We calculate the maximum zone-centre phonon frequency without LO shift of 8 crystals that contain zinc one after the other with PBE+D3(BJ) in GPAW 26.7.0, until a value lies within 10.00 cm⁻¹ of 210.95 cm⁻¹. The following table gives the known mean atomic mass of every candidate.

\begin{tabular}{lrr}
\hline
candidate & structure & mean atomic mass (u) \\
\hline
ZnAg & CsCl type & 87 \\
Zn2AsI & P3m1 & 83 \\
Zn2PI & P3m1 & 72 \\
Zn2SbI & P3m1 & 95 \\
ZnS & zinc blende & 49 \\
ZnSiN2 & R3m & 30 \\
Zn2IN & P3m1 & 68 \\
Zn2PI & R3m & 72 \\
\hline
\end{tabular}

Within crystals that contain zinc, earlier results link a higher mean atomic mass to a lower maximum zone-centre phonon frequency without LO shift in most cases. Candidates are chosen with this in mind. The search begins with ZnSiN2, which gives 1007.29 cm⁻¹. The result exceeds the target. Moving to a higher mean atomic mass, we take Zn2SbI (95 u), which gives 208.20 cm⁻¹. The search therefore ends: this is the crystal sought.